Target transverse strain for Cd2Ge2AsP3 (C2): search over the strain along [100] under uniaxial stress

The aim is to find the strain along [100] under uniaxial stress at which Cd2Ge2AsP3 (C2) has a transverse strain of −0.27 %, to within 0.06 %. Calculations use PBEsol in the unnamed plane-wave code. The choice of setting is limited to -2, -1, +1 and +2 %.

First run: −1 %, giving 0.31 %. The value so far is too high. Since a crystal that is stretched in one direction usually shrinks across it, the next setting is +1 %. It gives −0.30 %. The result meets the target of −0.27 % within the tolerance. The search ends after two runs. For exactly −0.27 %, interpolation between runs gives a setting of about +0.90 %.